Which of the crystals that contain lead has the wanted minimum direct gap

The task: among 11 crystals that contain lead, find a crystal with a minimum direct gap of 1.125 eV, within 0.100 eV. GPAW with HSE06@PBE calculates one candidate after another. We use crystal structures that PBEsol relaxed beforehand. The following table shows the mean atomic mass, known in advance for every candidate.

```json
[
  {"candidate": "CaZrSnPbO6", "structure": "F-43m", "mean atomic mass (u)": 55.32},
  {"candidate": "Zr2ZnPbS6", "structure": "Pmm2", "mean atomic mass (u)": 64.74},
  {"candidate": "NaLaPb2O6", "structure": "I-42m", "mean atomic mass (u)": 67.23},
  {"candidate": "ZrGePb2N4", "structure": "Cm", "mean atomic mass (u)": 79.29},
  {"candidate": "NbInPb2O6", "structure": "P4/mmm", "mean atomic mass (u)": 71.81},
  {"candidate": "Ge3PbS4", "structure": "Cm", "mean atomic mass (u)": 69.17},
  {"candidate": "Pb2TeSe", "structure": "Pmc2_1", "mean atomic mass (u)": 155.24},
  {"candidate": "GePbSeS3", "structure": "P1", "mean atomic mass (u)": 75.83},
  {"candidate": "Rb2SnPbIBr5", "structure": "Pmmm", "mean atomic mass (u)": 102.33},
  {"candidate": "WPbO5", "structure": "I4mm", "mean atomic mass (u)": 67.29},
  {"candidate": "Mg2Zn3PbTe6", "structure": "P3m1", "mean atomic mass (u)": 101.46}
]
```

Earlier results for crystals that contain lead guide the search. In these crystals, the minimum direct gap is mostly smaller when the mean atomic mass is higher.

We begin with NbInPb2O6 and obtain 3.303 eV. The result lies above the target. We therefore turn to Rb2SnPbIBr5, whose mean atomic mass of 102.33 u is higher, and obtain 1.061 eV. This value meets the target of 1.125 eV, so the search has found its crystal.